At what pressure does the volume per atom of HfO2 (fluorite) reach 9.70 Å³, to within 0.05 Å³? We answer this with calculations using LDA in the unnamed plane-wave code. The runs are restricted to -2, 0, 0.9, 2.1, 4.5, 9, 15, 22.5 and 30 GPa, and no other settings can be used.

We start at 4.5 GPa, which gives 10.26 Å³.

The current value is too high, and pressure lowers the volume per atom. This points towards 30 GPa, where the result is 9.54 Å³.

A straight line through the last two runs reaches the target at about 24.33 GPa. The nearest available setting is 22.5 GPa, which gives 9.73 Å³.

The target of 9.70 Å³ is met within the tolerance, and the search ends here.